Among 9 films with (11-20) faces, we look for one whose ionisation energy is 5.10 eV, allowing 0.05 eV. Each candidate's ionisation energy is calculated in turn using PBEsol in VASP. For reference, the table lists the band gap of each candidate, taken from earlier calculations.

```
candidate        crystal structure   film  band gap (eV)
Al2InPN2(11-20)               P3m1  6.9 Å           0.52
YCuTe2(11-20)                 P3m1  6.4 Å           0.62
Al4C3(11-20)                  R-3m  5.0 Å           0.25
ZnCdSe2(11-20)                P3m1  8.3 Å           1.76
Al2O3(11-20)                  R-3c  4.8 Å           2.98
Zn4CdTe5(11-20)                R3m  4.3 Å           2.27
CdPbS2(11-20)                 R-3m  8.0 Å           1.30
MgGaInO4(11-20)                R3m  5.0 Å           1.60
CaPbS2(11-20)                 R-3m  6.1 Å           0.34
```

Within films with (11-20) faces, those with a larger band gap have in earlier results mostly shown a higher ionisation energy, so the band gap serves as a guide when choosing among the candidates. We start with YCuTe2(11-20) and obtain an ionisation energy of 4.65 eV. The value is too low. A larger band gap should help, so we take CdPbS2(11-20), whose band gap is 1.30 eV, and obtain 4.89 eV. A linear estimate based on the last two results gives a band gap of about 1.90 eV, and ZnCdSe2(11-20), with 1.76 eV, is closest among the remaining candidates. Its result is 5.84 eV. Taking the last two results as points on a straight line places the target at a band gap near 1.40 eV. With 1.60 eV, MgGaInO4(11-20) is the nearest remaining candidate. It gives 5.82 eV. After four runs, the search stops without finding the crystal it was meant to find. The rule behind the search and the values obtained so far place the wanted band gap between 1.30 eV and 1.60 eV, but no remaining candidate has a band gap in that range. Of the crystals computed, CdPbS2(11-20) came closest, with 4.89 eV.